### Matching a target formation energy within crystals that contain silicon

The question is which of 15 crystals that contain silicon has a formation energy of 0.216 eV/atom, within 0.040 eV/atom. The formation energy is calculated with MACE-MPA-0 in MACE, one candidate at a time.

Values of the volume per atom from earlier calculations are available for all candidates and are shown below.

| candidate | volume per atom (Å³) |
|---|---|
| Ni4Ru4Si5Ge3 (Pm) | 13.576 |
| ThSi (CsCl type) | 24.162 |
| Ni2Si (P-62m) | 11.009 |
| Si2Ge4Sn3C (Cm) | 23.253 |
| Cr2MoSi (Ama2) | 12.598 |
| NbSi4C5 (P3m1) | 11.362 |
| Si14Ge4SnC (P1) | 20.466 |
| Pd3PtSiGe3 (Pm) | 16.125 |
| TiNiSi (Pnma) | 13.271 |
| Ti2SiPb3O9 (P4/mmm) | 11.996 |
| FeSi (P6_3/mmc) | 14.862 |
| HfNb2SiC2 (P3m1) | 13.667 |
| ZrHfSiGe (Pmmm) | 18.690 |
| SiGe3Sn6 (R3m) | 30.078 |
| SiGe3 (P-4m2) | 22.440 |

The choice is guided by earlier results for crystals that contain silicon, in which the volume per atom and the formation energy mostly rise together. The calculation for NbSi4C5, the first candidate, yields a formation energy of −0.143 eV/atom. As the result is too low, the search moves to a larger volume per atom and takes FeSi (14.862 Å³), which comes out at 0.220 eV/atom. The value is close enough to the target of 0.216 eV/atom, so the search ends with this crystal.